Among 11 crystals of three elements, one with a mean nearest-neighbour distance of 1.9956 Å within 0.0300 Å is sought. MACE-MPA-0+D3(BJ) calculations in MACE 0.3.16 treat one candidate at a time.

Known values of mean atomic mass for all candidates:

| candidate | structure | mean atomic mass (u) |
|---|---|---|
| GaAlAs2 | Cm | 62 |
| LuGaO3 | P3m1 | 59 |
| Na2BrCl | R-3m | 40 |
| Li2HfO3 | C2/c | 40 |
| Ti3SnO8 | Immm | 33 |
| Sc3InN4 | Pmmm | 38 |
| In2AsP | I-42d | 84 |
| ZnHgO2 | P-4m2 | 74 |
| Si3Sb2O9 | P6_3/m | 34 |
| ZrHfS4 | Pc | 66 |
| ZrSiSe | P4/nmm | 66 |

In earlier results for crystals of three elements, those whose mean atomic mass is higher mostly have a larger mean nearest-neighbour distance. The selection follows this rule, restricted to crystals of three elements. The search begins with ZrHfS4, whose mean nearest-neighbour distance comes out at 2.5022 Å. The result exceeds the target. Next is Na2BrCl, whose mean atomic mass is lower at 40 u, and it gives 2.8512 Å. With Na2BrCl, the result moved the wrong way despite its mean atomic mass. Other factors play a part, and the search goes on. The next candidate, Ti3SnO8, has a lower mean atomic mass of 33 u and gives 1.9677 Å. The search stops here, since this crystal meets the target. Total: three runs.